The mean nearest-neighbour distance of HfTi2CrN4 (Pmmm) depends on the biaxial strain in the (001) plane. Runs with PBEsol in Quantum ESPRESSO are used to find where it comes to 2.073 Å, within 0.002 Å. Runs can only be done at -2, -1, 0, +1 and +2 %. Nothing in between is available.

We start at 0 % and obtain 2.084 Å. The value so far is too high. Since stretching a crystal usually moves its atoms apart, the next run moves to −1 %, which gives 2.074 Å. The target of 2.073 Å is met within the tolerance, and the search finishes after two runs.